Finding the pressure that gives FeC5O5 (C2/c) its target volume per atom

The question for FeC5O5 (C2/c) is at which pressure its volume per atom reaches 15.0 Å³, within 0.1 Å³. We answer it with r2SCAN+D3(BJ) calculations in the unnamed code. Keep in mind that the calculations can only be done at 0, 0.5, 1 and 1.5 GPa.

Starting point: 1.5 GPa, which gives 13.6 Å³.
So far the result is too low. We know that pressure lowers the volume per atom, so that points to 0.5 GPa as the next setting. It gives 14.4 Å³.
A straight line through the last two runs reaches the target at about -0.25 GPa. The nearest available setting is 0 GPa, which gives 15.0 Å³.
That result is within the tolerance, which wraps up the search after three runs.